I want the biaxial strain in the (001) plane at which MoO3 (P2_1/m) has a band gap of 1.667 eV, to within 0.020 eV. The runs are LDA calculations in GPAW. I did not relax the structures with the method used for these numbers. They were relaxed with r2SCAN+rVV10 first. Runs are possible at -1.5, -1, -0.5 and 0 % only, so I have to work with those points.

The first setting I try is 0 %. Result: 1.867 eV.

With the first run at an end of the range and its value too high, only settings on one side remain. I tried -0.5 % and got 1.789 eV.

The linear estimate from the last two runs is about -1.28 %. Nearest setting available: -1.5 %. Result: 1.613 eV.

A straight line through the last two runs reaches the target at about -1.19 %. The nearest available setting is -1 %, which gives 1.701 eV.

Neither -1.5 % nor -1 % gets within the tolerance of the target, although 1.667 eV lies between their results and no setting lies between them. I record -1 % as closest, at 1.701 eV. By linear interpolation, 1.667 eV would be reached at about -1.19 %.